Search over pressure for a given volume per atom of Sc2AlInO6 (R3)

This section determines, by PBEsol calculations in Quantum ESPRESSO, the pressure that brings the volume per atom of Sc2AlInO6 (R3) to 10.90 Å³ with a tolerance of 0.02 Å³. Calculations can be run only at the following settings: 0, 2, 4 and 6 GPa.

The first run, at 4 GPa, gives 10.79 Å³. It is known that pressure lowers the volume per atom. With the present value too low, the search therefore moves to 0 GPa, which returns 11.01 Å³.

On a linear estimate from the two most recent runs, the target lies near 2.0 GPa. A run at 2 GPa, the nearest available setting, gives 10.90 Å³. The target is reached to within tolerance, and the search ends.

The table below gives each of the runs described above, in the order in which they were completed.

| pressure (GPa) | volume per atom (Å³) |
|---|---|
| 4 | 10.79 |
| 0 | 11.01 |
| 2 | 10.90 |